Crystals of space group Imm2 with a prescribed formation energy

Calculations with AM05 in SIESTA 5.4.2, done one candidate at a time, are used to find which of 11 crystals of space group Imm2 has a formation energy of −0.189 eV/atom within 0.040 eV/atom. Earlier calculations give the mean nearest-neighbour distance of each candidate, as listed below.

| candidate | mean nearest-neighbour distance (Å) |
|---|---|
| TiVWN3 | 2.0586 |
| TaNbCS | 2.3149 |
| AlIn2SbAs2 | 2.6169 |
| Ga2InAs3 | 2.4946 |
| TiNb3N2 | 2.0750 |
| AlIn2SbP2 | 2.5436 |
| Ga2InN3 | 1.9868 |
| Ga2InP3 | 2.3973 |
| GeBi2Te3Se | 2.8485 |
| Ga2InSb3 | 2.6911 |
| BaCaRu2O6 | 2.0800 |

In earlier results for crystals of space group Imm2, crystals whose mean nearest-neighbour distance is larger mostly had a higher formation energy. The search follows this rule within the family.

For Ga2InN3, the first candidate, the calculation gives −0.449 eV/atom.

With the result too low, TiNb3N2 is chosen for its larger mean nearest-neighbour distance of 2.0750 Å. It returns −1.158 eV/atom.

The rule of thumb fails for TiNb3N2, whose result moved away from the target. The search continues with this in mind, as mean nearest-neighbour distance is not all that matters. Since the result falls short of the target, AlIn2SbP2 follows, its mean nearest-neighbour distance being larger at 2.5436 Å. The result is −0.182 eV/atom.

Here the crystal that was looked for is found, and no further candidates are needed.